Search among films that contain zirconium for a given density of states near the Fermi level

Goal: which of 10 films that contain zirconium has a density of states near the Fermi level of 0.54 states/eV per atom, within 0.03 states/eV per atom? Density of states near the Fermi level calculated one candidate at a time, with PBE in VASP 6.6.1.

Earlier calculations give the mean nearest-neighbour distance of each candidate. They are listed below.

```
candidate         crystal structure                     film  mean nearest-neighbour distance (Å)
YZr2Cu3(110)                      –   7 Å, Zr at the surface                                2.828
ZrC(001)                  rock salt                    4.7 Å                                2.211
ZrHfTi2Si4(010)                   –  10 Å, Zr at the surface                                2.519
Zr2NiP(010)                  P2_1/m                    7.3 Å                                2.456
ZrNbN2(11-20)                 P-6m2                    9.2 Å                                2.148
ZrTiN2(10-10)                  R-3m                    4.5 Å                                2.004
ZrTiSi4(110)                   F222                    6.4 Å                                2.504
ZrNbZn2(010)                   Amm2                    6.3 Å                                2.627
ZrTi5N6(100)                   C2/m                   19.5 Å                                2.104
Sc4Zr2Al3(11-20)                  –   7 Å, Zr at the surface                                2.901
```

For films that contain zirconium, a larger mean nearest-neighbour distance mostly goes with a higher density of states near the Fermi level. That is from earlier results. We use it to pick the next candidate.

First candidate: ZrTiN2(10-10). Density of states near the Fermi level: 0.49 states/eV per atom.

Under target, so larger mean nearest-neighbour distance next. Candidate ZrTi5N6(100), mean nearest-neighbour distance 2.104 Å. Result: 0.46 states/eV per atom.

ZrTi5N6(100) moved away from the target, against the rule of thumb. So mean nearest-neighbour distance is not all that counts. Search continues. Under target, so larger mean nearest-neighbour distance next. Candidate ZrNbN2(11-20), mean nearest-neighbour distance 2.148 Å. Result: 0.56 states/eV per atom.

That matches the target of 0.54 states/eV per atom. This is the crystal we looked for.